Matching a wanted effective hole mass across crystals that contain indium

Among 8 crystals that contain indium, one with an effective hole mass of 0.155 mₑ within 0.005 mₑ is sought. PBEsol+D3(BJ) calculations in GPAW 26.7.0, one candidate at a time. The structures used had been relaxed with r2SCAN+D3(BJ).

Known band gaps of the candidates, taken from earlier calculations, are listed below.

```
candidate          band gap (eV)
Ga3InSe4 (P2_1/m)           0.66
GaInS2 (P6_3mc)             0.95
Ga3In5Se8 (P3m1)            0.40
InSe (P-6m2)                0.30
InSe (C2/m)                 0.92
In4Se3S (P3m1)              0.42
GaIn3S4 (P3m1)              0.75
In8Te2Se3S3 (Cm)            0.35
```

In earlier results for crystals that contain indium, band gaps and effective hole masses mostly rise together: a larger band gap usually means a larger effective hole mass. This guides the choice.

Candidate 1 is InSe (P-6m2), with an effective hole mass of 0.108 mₑ. Below the target, so a larger band gap is tried next. In4Se3S, at 0.42 eV, gives 0.154 mₑ. Match found after two runs: this crystal meets 0.155 mₑ within tolerance.